Which of 10 crystals of space group Aem2 has a band gap of 0.9 eV, within 0.1 eV? The band gap is calculated with HSE06 in VASP, one candidate at a time. The geometries used here had been relaxed with PBEsol. The table lists the known mean atomic mass of every candidate.

```
candidate	mean atomic mass (u)
CuAg2AsSe4	83.76
GaInHgTe4	127.93
ZnAg2SnS4	66.01
MgAg2GeS4	55.11
Mg2SiSnN4	31.43
Ga2HgS4	66.90
CaCu2GeTe4	93.77
CdGeAs2	83.72
CaZrTiPbO6	48.24
Cd2GeSnP4	67.51
```

Earlier results for crystals of space group Aem2 show that those with a higher mean atomic mass mostly have a smaller band gap. This guides the choice among the candidates.

Starting with MgAg2GeS4, the result is 1.9 eV. The result is too high. A crystal with a higher mean atomic mass follows, Cd2GeSnP4 at 67.51 u, and gives 0.9 eV. This crystal meets the target of 0.9 eV within the tolerance and is the one that was looked for.